Which strain along [100] under uniaxial stress gives ZnCd3Se4 (Pm) a band gap of 1.08 eV, within 0.01 eV, is determined here by calculations with r2SCAN in VASP 6.6.1. Runs could be performed at 0, +0.8, +1.6 and +2.4 % and at no other settings.

The search begins at 0 %, which gives 1.15 eV. With the first run placed at the extreme end of the range and its result too high, the search could only move in one direction. +1.6 % was therefore tried next, giving 1.08 eV. At +1.6 %, with 1.08 eV, the target of 1.08 eV is met.